We want the lattice parameter a of Cs4ZnCl6 (Im-3m) at 9.4071 Å, within 0.0300 Å, and need the pressure that gets us there. Method: PET-MAD-S 1.6, program: UPET. The available settings are limited to 0, 1.5, 3 and 4.5 GPa, and the answer must be sought among these.

Run 1 at 0 GPa gives 9.7305 Å. 3 GPa is the next setting to try, since the current value is too high and pressure usually shortens the lattice parameters. It comes out at 9.2119 Å.

A straight line through the last two runs hits the target at about 1.9 GPa. The nearest available setting is 1.5 GPa, which gives 9.4228 Å. That matches 9.4071 Å within the tolerance. Search finished.